**Choosing the share of Sb replaced by As for a wanted Debye temperature of GaSb (zinc blende)**

Which share of Sb replaced by As brings the Debye temperature of GaSb (zinc blende) to 254.32 K, within 4.00 K? PBEsol calculations in VASP give the answer. Settings are limited to 0, 25, 50, 75 and 100 %.

The first run, at 75 %, gives 307.47 K. The result is too high. To find the direction, a second run is made at 50 %, which gives 285.75 K. A straight line through the last two runs reaches the target at about 14 %. The nearest available setting, 25 %, gives 268.40 K. The linear estimate from the last two runs is about 5 %, so the next run is at 0 %, the nearest setting: 253.35 K. That is close enough to the target of 254.32 K, and the search stops after four runs.

All runs described above, in the order they were made:

```
share replaced (%)  elastic Debye temperature (K)
75                                         307.47
50                                         285.75
25                                         268.40
0                                          253.35
```